## Setting the density of Y3Sc2AlN6 (P3m1) through the choice of strain along [11-20] under uniaxial stress

We seek the strain along [11-20] under uniaxial stress at which the density of Y3Sc2AlN6 (P3m1) reaches 5.157 g/cm³ within 0.006 g/cm³, using calculations with PET-OMat-S in UPET. The accessible settings are limited to -2.4, -1.2, 0, +1.2 and +2.4 %.

At +1.2 %, the first run yields 5.108 g/cm³. The value so far is too low. Since stretching a crystal usually lowers its density, the next setting is 0 %, which gives 5.139 g/cm³.

A linear estimate from the last two runs puts the target at about -0.7 %. The nearest setting available is -1.2 %, which gives 5.168 g/cm³. No setting meets the tolerance. The target 5.157 g/cm³ lies between the results for the neighbouring settings -1.2 % and 0 %, and neither is close enough. The closest is -1.2 %, with 5.168 g/cm³. Linear interpolation reaches the target at about -0.7 %.